I sought the share of Hf replaced by Ti at which the volume per atom of ZrHf3S8 (P2/m) reaches 19.430 Å³ within 0.200 Å³, using PBE+D3(BJ) calculations in GPAW 26.7.0. Calculations can be carried out only at the following settings: 0, 33.3, 66.7 and 100 %.

The initial calculation at 66.7 % resulted in 19.888 Å³. With the result above the target and no direction yet known, I tried 0 % next, which gave 21.651 Å³. The value moved away from the target. I therefore reversed direction and ran at 100 %, obtaining 18.887 Å³. No available setting reached the target. The neighbouring settings 66.7 % and 100 % gave results on either side of 19.430 Å³, but neither fell within the tolerance. The closer of the two was 66.7 %, with 19.888 Å³, and a linear interpolation between them places the target at about 82 %.